## Finding the strain along [100] under uniaxial stress at which CsGeI2Br (Pmmm) reaches a target transverse strain

We want a transverse strain of 0.194 % for CsGeI2Br (Pmmm), within 0.030 %. The setting to change is the strain along [100] under uniaxial stress. All runs are PET-MAD-S 1.6 calculations in UPET. Only a fixed set of settings can be used. These are -2, -1, +1 and +2 %.

At −2 %, the first run gives 0.371 %. From physics we know that a crystal that is stretched in one direction usually shrinks across it. The current value is too high, so we move to +1 %. The result is −0.163 %.

By a straight line through the last two runs, the target lies near −1.0 %. The nearest setting is −1 %. It yields 0.190 %. This meets the target. The search is over after three runs.